**Adjusting the biaxial strain in the (11-20) plane to reach a target minimum direct gap in ZnGeO3 (R-3)**

Our goal is a minimum direct gap of 2.56 eV for ZnGeO3 (R-3), within 0.01 eV, and the setting we can change is the biaxial strain in the (11-20) plane. We find it by running PBEsol calculations in VASP. The settings available to us are limited to -2.25, -1.5, -0.75 and 0 %, so the search has to stay within these values.

We begin at 0 %. This first run gives 2.50 eV.

A value that is too low at an extreme setting narrows the search a good deal: only the settings on one side are left. Following this, we move on to -0.75 %. The calculation gives 2.53 eV.

A straight line through the last two runs reaches the target at about -1.50 %. The nearest setting available is -1.5 %, and it gives 2.57 eV.

We have reached 2.56 eV within the tolerance, and the search ends here.

The following table gathers the runs we have just walked through, from first to last.

```
strain (%)  minimum direct gap (eV)
0                              2.50
-0.75                          2.53
-1.5                           2.57
```